### Adjustment of the biaxial strain in the (001) plane to reach a chosen mean nearest-neighbour distance for Ti3Mo (Fm-3m)

At what biaxial strain in the (001) plane does the mean nearest-neighbour distance of Ti3Mo (Fm-3m) reach 2.8176 Å, to within 0.0009 Å? This is answered with a series of EAM calculations in LAMMPS 22 Jul 2025. No intermediate settings are available, as runs are limited to 0, +0.75, +1.5 and +2.25 %.

Starting at +1.5 % gives a value of 2.8251 Å. At this point the result is too high. It is known that stretching a crystal usually moves its atoms apart, so the search moves to 0 %, obtaining 2.8153 Å. The runs at 0 % and +1.5 % fall on either side of the target. A run at +0.75 %, which lies between them, yields 2.8198 Å. The workflow reports no suitable setting. The target, 2.8176 Å, falls between the results of the adjacent settings 0 % and +0.75 %, and neither is within the tolerance. +0.75 % is the closer, giving 2.8198 Å. A linear estimate puts the crossing at about +0.38 %.

The table below lists every run described above, in the order in which it was carried out.

| strain (%) | mean nearest-neighbour distance (Å) |
|---|---|
| 1.5 | 2.8251 |
| 0 | 2.8153 |
| 0.75 | 2.8198 |